We have 11 films with (100) faces that contain sulfur. We look for one with an electron affinity of 3.52 eV, within 0.05 eV. Each candidate is calculated separately with PBEsol, using VASP 6.6.1. We already know the band gap of every candidate from earlier calculations. The values are as follows.

```json
[
  {"candidate": "Pb2SeS(100)", "crystal structure": "Pmn2_1", "film": "4.3 Å", "band gap (eV)": 1.591},
  {"candidate": "KCuS2(100)", "crystal structure": "Cmcm", "film": "13.5 Å", "band gap (eV)": 0.313},
  {"candidate": "Ag2S(100)", "crystal structure": "Cmcm", "film": "4.7 Å", "band gap (eV)": 2.064},
  {"candidate": "Zn6TeSe3S2(100)", "crystal structure": "C2", "film": "17.9 Å", "band gap (eV)": 1.522},
  {"candidate": "Ag3AsS4(100)", "crystal structure": "Pmn2_1", "film": "15.5 Å", "band gap (eV)": 0.837},
  {"candidate": "BaSeS3(100)", "crystal structure": "P2_1/m", "film": "10.9 Å", "band gap (eV)": 1.145},
  {"candidate": "ZnCd2Hg2S5(100)", "crystal structure": "Imm2", "film": "6.1 Å", "band gap (eV)": 1.221},
  {"candidate": "Al2In2S5O(100)", "crystal structure": "C2", "film": "18.1 Å", "band gap (eV)": 0.894},
  {"candidate": "GaInTeS(100)", "crystal structure": "Pmn2_1", "film": "8.2 Å", "band gap (eV)": 0.475},
  {"candidate": "LiGaS2(100)", "crystal structure": "Pna2_1", "film": "13.1 Å", "band gap (eV)": 2.453},
  {"candidate": "In2SeS(100)", "crystal structure": "Pmn2_1", "film": "4.0 Å", "band gap (eV)": 1.228}
]
```

Earlier results for films with (100) faces that contain sulfur show that those with a larger band gap mostly have a smaller electron affinity. We use this to choose the next candidate.

1. The first candidate is ZnCd2Hg2S5(100). Its electron affinity comes out as 4.43 eV.
2. The value is above the target. The next candidate should have a larger band gap. We take Ag2S(100), whose band gap is 2.064 eV. The result is 3.53 eV.

This matches the target of 3.52 eV, so this crystal is the answer.